The task is to find the biaxial strain in the (001) plane that brings the band gap of HfGeO4 (I4_1/a) to 7.638 eV, within 0.040 eV. Each run is a DD-RSH-CAM+SOC calculation in the unnamed plane-wave code. These calculations use structures that were relaxed with r2SCAN. Only the settings -1.2, 0, +1.2 and +2.4 % are open to us.

First run: at 0 %, the result is 7.713 eV. We are above the target. To learn the direction, a second run is needed. At +2.4 % it gives 7.242 eV.

Between 0 % and +2.4 % the value crosses the target. So we choose +1.2 % next, which gives 7.505 eV. 0 % and +1.2 % are neighbouring settings. The target of 7.638 eV lies between their results. Neither result is within the tolerance. The closest run is 0 %, at 7.713 eV. A straight line between the two results reaches the target at about +0.4 %.